In this example, the question is which of 10 crystals that contain magnesium has a longitudinal speed of sound of 2.454 km/s, within 0.100 km/s. We calculate the longitudinal speed of sound for one candidate at a time, using LDA in VASP. Since the mean nearest-neighbour distance of each candidate was calculated earlier, we can list it right away:

```
candidate              mean nearest-neighbour distance (Å)
Mg4HgO5 (Immm)                                      2.0716
MgZnTe2 (P-4m2)                                     2.6539
Mg4SiGe (P4/mmm)                                    2.7168
MgCdGe (half-Heusler)                               2.7338
Mg3ZnSe4 (P3m1)                                     2.4937
MgZn2CdO4 (P3m1)                                    1.9684
Mg2CdHg2Te5 (I-4m2)                                 2.7737
Mg3ZnO4 (Pm-3m)                                     2.0899
MgTl (CsCl type)                                    3.0939
Mg2Ni (I4/mcm)                                      2.5937
```

Among crystals that contain magnesium, those with a larger mean nearest-neighbour distance have mostly shown a lower longitudinal speed of sound in earlier results. That rule guides the choice here.

To start, we calculate Mg4SiGe and obtain 6.692 km/s. That is too high, so next is a crystal with a larger mean nearest-neighbour distance: MgTl, at 3.0939 Å. It gives 2.503 km/s. Here we have found the crystal we wanted, after two runs.